The goal is a density of 7.540 g/cm³, within 0.010 g/cm³, for ZrNiGe2 (Pmn2_1), and the setting we vary is the biaxial strain in the (010) plane. All runs use MACE-MPA-0 in MACE. Because runs can only be done at -2, -1, 0, +1 and +2 %, the question has to be settled at one of these settings.

Starting from 0 %, the result is 7.492 g/cm³. Our current value is too low. Physics points the way here: stretching a crystal usually lowers its density. Following that, we moved to −2 % and obtained 7.600 g/cm³. From a straight line through the previous two points, the target should lie at roughly −0.9 %. Running at the nearest setting, −1 %, gives 7.546 g/cm³. The result is within the tolerance, which completes the search after three runs.